Calculations with PET-MAD-S 1.6, carried out in UPET for one candidate after another, are used to find which of 8 crystals that contain silicon has a maximum zone-centre phonon frequency without LO shift of 493 cm⁻¹ within 10 cm⁻¹. Earlier calculations give the bulk modulus of each candidate, as listed in the following table.

<table>
<tr><th>candidate</th><th>bulk modulus (GPa)</th></tr>
<tr><td>Si12GeSn (R3m)</td><td>81</td></tr>
<tr><td>WSiO4 (Cmmm)</td><td>300</td></tr>
<tr><td>W2Si3Ge (Cm)</td><td>193</td></tr>
<tr><td>Zr3Hf5Si8 (Pm)</td><td>136</td></tr>
<tr><td>CdSiAs2 (I-42d)</td><td>64</td></tr>
<tr><td>Si6Ge9Sn (P3m1)</td><td>71</td></tr>
<tr><td>TaSiC2 (P6_3mc)</td><td>207</td></tr>
<tr><td>TiPdSi2 (Pmc2_1)</td><td>140</td></tr>
</table>

In the search that follows, one guide is the trend seen earlier for crystals that contain silicon: where the bulk modulus is higher, the maximum zone-centre phonon frequency without LO shift is mostly higher as well.

We begin with TaSiC2, which gives 780 cm⁻¹.

This is too high, so a crystal with a lower bulk modulus comes next: Si6Ge9Sn, with 71 GPa. It gives 471 cm⁻¹.

A linear estimate from the two latest results places the target near a bulk modulus of 81 GPa. Among the remaining candidates, Si12GeSn (81 GPa) is closest, and its result is 500 cm⁻¹.

With this result inside the tolerance, the search among the crystals stops here.